This search looks for the biaxial strain in the (0001) plane at which MoSeS (R3m) has a phonon-limited hole mobility at 300 K in the strained plane of 216 cm²/(V s), within 6 cm²/(V s). Each run uses r2SCAN+D3(BJ) in VASP 6.6.1. For the mobility, the bands were fitted to HSE06 in VASP, and the electron–phonon couplings come from a GGA in Quantum ESPRESSO. Runs are available only at -1.5, -0.75, 0, +0.75 and +1.5 %.

Starting at +0.75 %, the calculation gives 284 cm²/(V s). The value is above the target. The direction is not yet known. A second run at 0 % gives 254 cm²/(V s).

A straight line through the last two runs reaches the target at about -0.95 %. The nearest available setting is -0.75 %. It gives 218 cm²/(V s). This value lies close enough to the target of 216 cm²/(V s). The search is complete.